**Finding the pressure that gives NaCoO2 (R-3m) its target minimum direct gap**

We want the pressure at which the minimum direct gap of NaCoO2 (R-3m) comes to 0.863 eV, give or take 0.005 eV. Calculations with PBE in SIESTA should tell us. Keep in mind that the calculations can only be done at 0, 2.5, 5, 7.5 and 10 GPa.

We start at 0 GPa and get 0.840 eV. The starting run used an end-of-range setting, and the result undershot. Only one side is left to try, so 2.5 GPa comes next, with a result of 0.862 eV. That is inside the tolerance, so the search stops here after two runs.